Share of Sn replaced by Ge required for a chosen band gap in Si3Sn3N8 (Pm)

The aim is to find the share of Sn replaced by Ge at which Si3Sn3N8 (Pm) has a band gap of 3.09 eV to within 0.08 eV, using PBEsol in GPAW. The settings open to us are limited to 0, 33.3, 66.7 and 100 %.

The run at 0 % comes out at 1.45 eV. The opening run used the end setting and fell short. Only one side of the range is left to try, so the next run uses 33.3 %, giving 1.94 eV. The change was in the right direction but too small, so the next run is at 100 %, giving 3.14 eV. That is within the tolerance of the target, so the search stops here. By interpolation, the value 3.09 eV itself lies at about 97.2 %.